Finding the biaxial strain in the (001) plane that gives Al4CuRu (P4/nmm) the wanted volume per atom

We seek the biaxial strain in the (001) plane at which Al4CuRu (P4/nmm) attains a volume per atom of 16.058 Å³ to within 0.030 Å³, determining it through r2SCAN calculations in the unnamed code. Calculations are available only at -2, -1, 0, +1 and +2 %, so the answer has to be drawn from these settings.

A calculation at +1 % provides the starting value of 16.375 Å³.

The result so far was too high, and since stretching a crystal usually gives it more volume, the next run used -1 %, which gave 16.053 Å³.

The result is therefore close enough to the target, and the search concluded after two runs.

Between the calculated settings, exactly 16.058 Å³ would correspond to roughly -0.97 %.